Finding a crystal with a given mean nearest-neighbour distance among crystals of three elements

The question is which of 11 crystals of three elements has a mean nearest-neighbour distance of 2.66 Å, within 0.03 Å. It is answered by calculating the mean nearest-neighbour distance of the candidates one by one, with r2SCAN+D3(BJ) in the unnamed plane-wave code. The table below gives the known mean atomic mass of all candidates.

| candidate | structure | mean atomic mass (u) |
|---|---|---|
| BaSr5O6 | P-62m | 56.0 |
| BiAsTe3 | C2/m | 133.3 |
| SiGeS4 | Pbcm | 38.2 |
| MoSeS | P-6m2 | 69.0 |
| In2SbBr | Cm | 107.8 |
| GaIn3O6 | R3 | 51.0 |
| Ga4Te3Se | Pm | 92.6 |
| LaGaO3 | Imma | 51.3 |
| WMo3Se8 | P-6m2 | 92.0 |
| CaOs4Sb12 | Im-3 | 133.1 |
| Si2SeS3 | P-3m1 | 38.6 |

For crystals of three elements, the mean atomic mass and the mean nearest-neighbour distance have mostly risen together in earlier results: a higher mean atomic mass went with a larger mean nearest-neighbour distance. The next candidate is chosen on this basis.

The first candidate is LaGaO3, for which a mean nearest-neighbour distance of 2.05 Å is obtained.

A higher mean atomic mass should bring the value up, so CaOs4Sb12 is chosen, with 133.1 u. Its result is 2.68 Å.

The target, 2.66 Å, is met within the tolerance, so the search ends with this crystal after two runs.